## Which of the films with (0001) faces reaches the wanted surface energy

Target: a surface energy of 3.8 J/m² ± 0.1 J/m², among 14 films with (0001) faces. Each surface energy is calculated individually with r2SCAN in VASP 6.6.1.

Earlier calculations give the following values of mean nearest-neighbour distance for the candidates.

| candidate | crystal structure | film | mean nearest-neighbour distance (Å) |
|---|---|---|---|
| TaGe2(0001) | P6_222 | 9.0 Å | 2.5814 |
| Ag(0001) | P6_3/mmc | 7.0 Å | 2.8793 |
| B(0001) | R-3m | 12.5 Å | 1.7163 |
| WSn2(0001) | P6_222 | 5.0 Å | 2.7556 |
| Hf(0001) | hcp | 12.5 Å | 3.0276 |
| LiZn3(0001) | P6_3/mmc | 6.4 Å | 2.7032 |
| Ga2InAu2(0001) | P6_3/mmc | 6.4 Å | 2.6057 |
| NbMo3(0001) | R-3m | 5.5 Å | 2.5470 |
| B6P(0001) | R-3m | 7.9 Å | 1.7250 |
| Zr3Al(0001) | P6_3/mmc | 10.0 Å | 2.9815 |
| CrSi2(0001) | P6_422 | 8.4 Å | 2.3869 |
| AgAu2(0001) | CdI2 type | 21.1 Å | 2.8926 |
| WSi2(0001) | P6_222 | 8.8 Å | 2.4867 |
| Na3Sb(0001) | P6_3/mmc | 9.5 Å | 3.0821 |

Among films with (0001) faces, a larger mean nearest-neighbour distance has mostly gone with a lower surface energy in earlier results. The search uses this to pick candidates.

1. We start with CrSi2(0001). Its surface energy comes out as 2.0 J/m².
2. The value falls short. B(0001), with a smaller mean nearest-neighbour distance of 1.7163 Å, is tried next and gives 3.7 J/m².

This is the crystal the search was looking for.